Locating a target minimum direct gap within crystals that contain gallium

Target: minimum direct gap of 1.9 eV, tolerance 0.1 eV. Candidates: 10 crystals that contain gallium. Method: PBE+D4. Program: VASP. Calculations are made one candidate at a time. Structural relaxation was performed separately, with PBEsol. For guidance, the previously known mean atomic mass of each candidate is listed.

| candidate | structure | mean atomic mass (u) |
|---|---|---|
| GaAs | wurtzite | 72.3 |
| Al2GaInO6 | Cm | 33.5 |
| GaInO3 | R-3 | 46.5 |
| Al3GaP4 | P-43m | 34.3 |
| GaP | zinc blende | 50.3 |
| Ga2O3 | R-3c | 37.5 |
| GaAlAs2 | P3m1 | 61.6 |
| GaAl3N4 | Pm | 25.8 |
| Cs2LiGaH4F2 | C2/m | 38.5 |
| Ga2Se3 | P6_122 | 75.3 |

For crystals that contain gallium, earlier results indicate that mean atomic mass and minimum direct gap mostly move in opposite directions: a higher mean atomic mass goes with a smaller minimum direct gap. This relation is used to select candidates.

1. Run 1, GaAlAs2: 0.7 eV.
2. To raise the result, GaInO3 is chosen, whose mean atomic mass is lower (46.5 u). Its value is 2.0 eV.

This crystal meets the criterion, which concludes the search.